### Dependence of the density of FeCoNi (Imm2) on biaxial strain in the (001) plane

A target density of 8.291 g/cm³, with a tolerance of 0.020 g/cm³, is set for FeCoNi (Imm2). The required biaxial strain in the (001) plane is located by calculations with MACE-MPA-0 in MACE. Only the settings 0, +1, +2 and +3 % are available for runs.

The search is started at 0 %, where 8.522 g/cm³ is obtained.

Because stretching a crystal usually lowers its density, and the value so far is too high, the search was moved to +2 %. A value of 8.296 g/cm³ was found. The target of 8.291 g/cm³ is thereby met within the tolerance. No further runs are needed.